We looked for a crystal among 13 films that contain lithium whose electron affinity is 4.3 eV, within 0.1 eV, calculating one candidate at a time using PBE in GPAW. Below, each candidate is listed with its mean nearest-neighbour distance as found in earlier calculations.

```
candidate,crystal structure,film,mean nearest-neighbour distance (Å)
Li3PSe4(100),I-42m,14.9 Å,2.34
LiAg3Br4(010),C2/m,8.2 Å,2.60
CsLiBr2(100),P4/nmm,13.1 Å,2.82
LiMnS2(11-20),R-3m,7.0 Å,2.38
LiI(10-10),wurtzite,11.9 Å,2.72
Li4CdP2(11-20),R-3m,4.4 Å,2.41
Li3Sb(110),Fm-3m,4.6 Å,2.65
Li3PS4(100),I-42m,14.0 Å,2.18
LiPS3(110),C2/m,5.6 Å,2.13
LiBeAs(100),P4/nmm,9.4 Å,2.38
LiCl(110),rock salt,9.1 Å,2.46
NaLiAl2S4(11-20),P3m1,3.8 Å,2.41
Li3Bi(0001),P6_3/mmc,17.0 Å,2.75
```

Within films that contain lithium, the mean nearest-neighbour distance and the electron affinity have mostly moved in opposite directions in earlier results: a larger mean nearest-neighbour distance, a smaller electron affinity. That helps decide where to look.

First in line is LiBeAs(100). Its electron affinity is 3.1 eV. The value falls short, which points to a crystal with a smaller mean nearest-neighbour distance. Next is LiPS3(110) (2.13 Å), giving 4.3 eV. So this is the crystal we were after, and no further candidates need checking.